We sought the pressure at which the density of ScGaCu2O4 (P-3m1) reaches 5.757 g/cm³, within 0.020 g/cm³, using r2SCAN calculations in the unnamed code. No setting other than 0, 3, 6 and 12 GPa is accessible to the calculations.

A first calculation at 0 GPa yielded 5.376 g/cm³. So far the result is too low. It is known that pressure raises the density. The search therefore moves to 6 GPa. There the value is 5.579 g/cm³. A straight line through the last two runs reaches the target at about 11.3 GPa. The nearest available setting is 12 GPa, which gave 5.763 g/cm³. This lies within the tolerance of the target value. No further runs are needed.